### Target volume per atom of ZnHgSeS (P3m1): search over biaxial strain in the (10-10) plane

At which biaxial strain in the (10-10) plane does the volume per atom of ZnHgSeS (P3m1) reach 23.155 Å³, within 0.040 Å³? Calculations with PBEsol in VASP answer this. The settings open to calculation are -3.6, -2.4, -1.2 and 0 %, and no others.

The first run, at 0 %, gives 23.920 Å³. The current value is too high. It is known that stretching a crystal usually gives it more volume. The next setting is therefore −1.2 %, giving 23.668 Å³. The last two runs, joined by a straight line, put the target at about −3.6 %. The run at −3.6 %, nearest available, gives 23.145 Å³. This is within the tolerance. The search is complete after three runs.